Calculations with PBE, performed in VASP 6.6.1, were used to establish at which strain along [100] under uniaxial stress the net spin moment per atom of Mn2FeSnC (P4/mmm) came to 0.535 μB within a tolerance of 0.010 μB. No settings other than -1.5, 0, +1.5 and +3 % could be used for the runs.

The search began at 0 %, where the result was 0.649 μB.

This was higher than the target. A single result did not show in which direction to move, so the calculation was repeated at -1.5 %, which gave 0.530 μB.

This value satisfied the tolerance set for the target, and the search finished after two runs in total.

Interpolation between the runs indicated that exactly 0.535 μB would be reached at about -1.44 %.